For Ga (Cmce), which pressure gives a lattice parameter c of 4.506 Å, within 0.010 Å? We answer this with calculations in GPAW, using PBEsol. A run may be requested at 0, 5, 10 and 20 GPa, but not at any other setting.

We begin at 10 GPa, which gives 4.337 Å. The value so far is too low. Since pressure usually shortens the lattice parameters, the next setting to try is 0 GPa, which gives 4.511 Å. That is close enough to the target to count, and the search ends here. An interpolation between the runs puts the point of exactly 4.506 Å at roughly 0.29 GPa.